I looked for a crystal among 12 crystals of space group R-3m with a shear modulus of 96 GPa, give or take 3 GPa. Each candidate was calculated in turn with PET-OMAD-S in UPET. I collected the mean nearest-neighbour distance of the candidates from earlier calculations in this table:

| candidate | mean nearest-neighbour distance (Å) |
|---|---|
| Zr2Nb3N5 | 2.2136 |
| Lu4Ag2AuPt | 2.9696 |
| ZrSn3Se8 | 2.6998 |
| LiPt2S3 | 2.4131 |
| AuPd4 | 2.7419 |
| ScGaN2 | 2.1631 |
| NaLuS2 | 2.7283 |
| Cs2BrCl | 3.4924 |
| ZrSn3Te8 | 2.9116 |
| ZrSn3S8 | 2.5693 |
| BaPb3Se2S2 | 3.0351 |
| AgBiS2 | 2.7455 |

For crystals of space group R-3m, earlier results point to a pattern: a larger mean nearest-neighbour distance usually comes with a lower shear modulus. That is what I went by here. I began with Lu4Ag2AuPt and got 35 GPa. Below the target, so I went to a smaller mean nearest-neighbour distance. LiPt2S3 (2.4131 Å) gives 13 GPa. LiPt2S3 did not follow the rule of thumb and moved away from the target, so mean nearest-neighbour distance alone does not decide it. The search goes on. Since the result is below the target, I picked ScGaN2, with a smaller mean nearest-neighbour distance of 2.1631 Å. Its result is 97 GPa. This crystal fits the target within the tolerance, and I stopped the search after three runs.